### Searching crystals of space group R3m for a crystal with a wanted bulk modulus

Which of 10 crystals of space group R3m has a bulk modulus of 46 GPa, within 7 GPa? We calculate the bulk modulus one candidate at a time with PET-OMAD-S in UPET 0.3.1. For each candidate, the formation energy is already known from earlier calculations:

```
candidate	formation energy (eV/atom)
Ga2In5SbAs6	-0.17
Ge2SnN4	-0.02
Ti2Mo2CN3	-1.00
SiGePbC	0.60
Zn3Al2Pt3	-0.46
Al2Ga5As4P3	-0.38
Zr2Ti2CN3	-1.69
TiNbC	-0.64
Cd2Hg2Te3Se	-0.27
TaNbVC2	-0.57
```

For crystals of space group R3m, earlier results suggest that the bulk modulus is mostly lower where the formation energy is higher, and the search follows this trend. Starting with Al2Ga5As4P3, we obtain a bulk modulus of 71 GPa. To bring the value down, the search moves to a higher formation energy and takes Ga2In5SbAs6 (−0.17 eV/atom), which gives 52 GPa. This crystal fits the search, and no further candidates need to be checked.